The aim is to find the biaxial strain in the (001) plane that brings the density of InCuAgSn (Pm) to 8.970 g/cm³, to within 0.010 g/cm³. Each run is a calculation with LDA in CP2K. Calculations are available only at -2.4, -1.2, 0, +1.2 and +2.4 %.

At 0 %, the first calculation gives 8.928 g/cm³. So far the value is too low. It is known that stretching a crystal usually lowers its density, and this points to -2.4 % as the next setting. The calculation there gives 9.008 g/cm³. By a linear estimate from the last two runs, the target lies at about -1.3 %. The closest setting that can be used is -1.2 %, and it gives 8.973 g/cm³. Since the value is now within the tolerance, no further runs are needed. The search took three runs in all.